Matching a required effective hole mass among crystals of two elements

Which of 10 crystals of two elements has an effective hole mass of 0.4 mₑ, within 0.1 mₑ? The effective hole mass is calculated with PBE+D3(BJ) in SIESTA, one candidate at a time. Earlier calculations give the minimum direct gap of each candidate:

```
candidate,minimum direct gap (eV)
AgCl (rock salt),3.2
RbBr (rock salt),4.4
Na2Te (antifluorite),2.3
SnO (Pmn2_1),1.8
NaCl (rock salt),5.3
SnS2 (Fd-3m),1.1
GaN (wurtzite),1.8
Sb2Se3 (Pnma),0.9
AlSb (zinc blende),1.6
SiO2 (rutile),5.0
```

The search is guided by a trend seen in earlier results for crystals of two elements: where the minimum direct gap is larger, the effective hole mass is mostly larger as well.

First comes SnS2. Its effective hole mass is 0.7 mₑ. The result is too high. A crystal with a smaller minimum direct gap follows, Sb2Se3 at 0.9 eV, and gives 0.4 mₑ. This crystal meets the target of 0.4 mₑ within the tolerance and is the one that was looked for.